Which strain along [111] under uniaxial stress brings the density of GaP (zinc blende) to 3.983 g/cm³, within 0.005 g/cm³, can be answered with PBE calculations in VASP, and that is what was done here. We can run the calculation at -2, -1, 0, +1 and +2 % and at no other setting.

The first run, at 0 %, gives 4.012 g/cm³.

At this point the result is too high. We know that stretching a crystal usually lowers its density, so the search moves to +1 %, and that run gives 3.986 g/cm³.

That meets the target within the tolerance, so we can stop here.